**Candidates among crystals of space group P3m1 with a prescribed minimum direct gap**

A crystal with a minimum direct gap of 1.74 eV, to within 0.10 eV, is to be found among 11 crystals of space group P3m1. Each candidate is calculated in turn with GLLB-SC in GPAW 26.7.0. Relaxation of the crystal structures had been carried out with LDA in advance. The candidates are listed below together with their known mean atomic mass.

```
candidate,mean atomic mass (u)
Ga3AlN4,36.5
Zn2TeSe,84.3
Cd2SeS,84.0
MgCdTe2,98.0
Pb3TeSeS,143.4
GaBSbP,58.3
Cd5HgTe6,127.4
In2AsP,83.9
MgCdSe2,73.7
MgCdS2,50.2
Zn2CdTe3,104.3
```

In the earlier results for crystals of space group P3m1, the minimum direct gap was mostly smaller for crystals whose mean atomic mass is higher. This trend guided the order in which candidates were examined.

1. First, MgCdS2 is calculated, giving a minimum direct gap of 3.79 eV.
2. With the result too high, Zn2CdTe3 is taken next, as its mean atomic mass of 104.3 u is higher. It gives 1.73 eV.

The target 1.74 eV is thereby met, so this crystal was taken as the one looked for.